Using GPAW at the PBEsol level, we search for the pressure at which the volume per atom of Si2Ge3Sn (P3m1) equals 23.044 Å³ within 0.050 Å³. The available runs are restricted to settings of 0, 1, 2 and 3 GPa.

The first run, at 0 GPa, gives 23.658 Å³. The value obtained so far is too high. Since pressure lowers the volume per atom, the next run used 1 GPa, which gave 23.326 Å³. From a linear estimate through the last two points, the target is expected near 1.8 GPa. We therefore run at 2 GPa, the closest available setting, and obtain 23.017 Å³. This value lies within the tolerance, and the search therefore ends after three runs.